At which pressure does the density of GeSn (I-4m2) reach 7.24 g/cm³, within 0.03 g/cm³? We answer this with PBEsol calculations in GPAW 26.7.0. Keep in mind that runs can be done at 0, 2, 4 and 6 GPa and nowhere in between.

The search begins at 0 GPa, which gives 7.06 g/cm³. The value is too low. Since pressure raises the density, the next setting to try is 4 GPa, which gives 7.44 g/cm³.

A linear estimate from the last two runs points to about 1.9 GPa, so we run at 2 GPa, the closest setting, and get 7.26 g/cm³. This meets the target within the tolerance, and the search ends.

The following table summarises each run in the order of calculation.

```
pressure (GPa)  density (g/cm³)
0                          7.06
4                          7.44
2                          7.26
```